Runs with LDA in Quantum ESPRESSO were used to locate the share of Cd replaced by Zn at which the volume per atom of BaCd (CsCl type) equals 32.65 Å³ to within 0.20 Å³. We can run the calculations at 0, 33.3, 66.7 and 100 % and at no other setting.

I started at 100 %, which gives 30.09 Å³. The first result, taken at the outermost setting, was under the target. The search can only move one way from there, so 33.3 % followed, giving 32.77 Å³. With this result inside the tolerance, the search is complete after two runs.